The aim is to find the pressure that brings the density of Mg3Zn2CdO6 (P3m1) to 5.743 g/cm³, to within 0.010 g/cm³. Calculations use PBEsol in VASP. Any run has to use one of 0, 2.5, 5 and 7.5 GPa.

Starting at 0 GPa, the calculation yields 5.661 g/cm³. So far the result is too low. Given that pressure raises the density, 2.5 GPa is the natural next step, and it gives 5.745 g/cm³. The target of 5.743 g/cm³ is thus met within the tolerance after two runs.